At which pressure does the volume per atom of CdPbS2 (P3m1) come to 28.804 Å³, within 0.060 Å³? Runs with PBEsol in VASP 6.6.1 were made to find out. Only the settings 0, 0.5, 1 and 2 GPa were available for the runs.

The run at 0 GPa came first and gave 29.117 Å³. So far the value had been too high. It is known that pressure lowers the volume per atom. On that basis 0.5 GPa was chosen next, and it gave 28.789 Å³.

That met the target of 28.804 Å³ within the tolerance, so the search stopped. Interpolating between the runs gave about 0.477 GPa for exactly 28.804 Å³.